### Adjusting the volume per atom of PdPt (R-3m) by biaxial strain in the (0001) plane

Calculations with MS2 in VASP are carried out at several settings of biaxial strain in the (0001) plane in order to determine where the volume per atom of PdPt (R-3m) reaches 14.441 Å³, within 0.020 Å³. The set of admissible settings is restricted to -3, -2, -1 and 0 %.

Starting at 0 %, the value obtained is 14.680 Å³.
The present value is too high. As stretching a crystal usually gives it more volume, the appropriate next setting is −1 %. The calculation at this setting gives 14.551 Å³.
A linear estimate based on the last two results places the target near −1.9 %. The run is made at the closest available setting, −2 %, and yields 14.427 Å³.
This value agrees with the target of 14.441 Å³ within the tolerance, so no further run is required.